### Reaching a wanted volume per atom in NiPdSi (P-62m): a scan of the share of Pd replaced by Ir

The question here is which share of Pd replaced by Ir brings the volume per atom of NiPdSi (P-62m) to 12.46 Å³ within 0.01 Å³. It is answered with r2SCAN calculations in VASP. The choice is limited to 0, 33.3, 66.7 and 100 %, because runs were possible only at these settings.

The first run, at 66.7 %, gives 12.29 Å³.

Because the value is too low and one run gives no direction, a second calculation is done at 100 %. The result is 12.16 Å³.

From a straight line through the last two runs, the target should be reached near 23 %. The run at 33.3 %, the nearest available setting, gives 12.44 Å³.

The value approached the target but did not reach it, so 0 % is tried next and gives 12.46 Å³.

The difference from the target is within the tolerance, and the search was complete after four runs.